Which of 11 crystals that contain sulfur has a band gap of 3.8 eV, within 0.1 eV? To answer this, we run AK13 calculations in VASP 6.6.1, one candidate at a time. Before these calculations, we relax the crystal structures with r2SCAN.

The following table gives the mean atomic mass for each candidate, which is known before the search.

| candidate | mean atomic mass (u) |
|---|---|
| ScAg2SbS4 (P2/m) | 64 |
| BeAg2SnS4 (I-4) | 59 |
| ZnS (R3m) | 49 |
| BeAu2SnS4 (I-4) | 81 |
| In4Cu4Se7S (Imm2) | 81 |
| CdCu2SiSeS3 (Cm) | 55 |
| CdAgAuSiS4 (I-4) | 72 |
| Sc4Cu4Se7S (Imm2) | 64 |
| CdCuAgSiS4 (I-4) | 55 |
| CuInS2 (I-42d) | 61 |
| NaCdAgSiS4 (I-4) | 50 |

The choice follows a trend from earlier results. In crystals that contain sulfur, the band gap is mostly smaller when the mean atomic mass is higher.

1. The search opens with Sc4Cu4Se7S, which gives 1.5 eV.
2. Because the result is too low, we move to a lower mean atomic mass and choose ZnS (49 u). Its result is 3.8 eV.

This matches 3.8 eV within the tolerance, so the search ends here after two runs.